Calculations with r2SCAN in VASP are used to find the share of Hf replaced by Zr at which the density of HfC (rock salt) comes to 6.4 g/cm³, to within 0.3 g/cm³. Calculations are available only at 0, 25, 50, 75 and 100 %.

The search begins at 75 %, where the result is 8.0 g/cm³.

This is above the target. As a single run does not show which direction to take, a second run is made at 50 %. It gives 9.6 g/cm³.

A straight line through the last two runs reaches the target at about 100 %. The nearest available setting lies at 100 %, where the result is 6.6 g/cm³.

The value is thus close enough to the target of 6.4 g/cm³, and the search concludes.